The aim is to find which of 12 films with (110) faces has an electron affinity of 1.149 eV, to within 0.090 eV. The electron affinity is calculated for one candidate at a time with PBE in Quantum ESPRESSO 7.5. Earlier calculations give the following band gap for the candidates:

```
candidate       crystal structure                    film  band gap (eV)
GaP(110)              zinc blende                   3.9 Å           1.90
ScAl2GaN4(110)               P4mm                   6.4 Å           0.90
InSb(110)                       –  9 Å, Sb at the surface           0.70
InCuSe2(110)                I-42d                   8.3 Å           0.58
VCrO4(110)                   Cmcm                   9.3 Å           0.25
In2SbP(110)                     –   9 Å, P at the surface           0.45
CuCl(110)             zinc blende                   7.7 Å           1.72
Ba2AgSb(110)              Heusler                  11.8 Å           0.20
InN(110)              zinc blende                  14.3 Å           0.30
AlAs(110)             zinc blende                  16.2 Å           1.02
BP(110)               zinc blende                  16.1 Å           0.40
CsRbClF(110)                 P4mm                   9.5 Å           4.47
```

Candidates are picked using a trend seen in earlier results for films with (110) faces, where a larger band gap mostly goes with a smaller electron affinity. The search starts with AlAs(110), which gives 4.282 eV. Since this lies above the target, the next candidate is CsRbClF(110), with a larger band gap of 4.47 eV. It gives 1.169 eV. This is the crystal that matches 1.149 eV, so the search finishes here.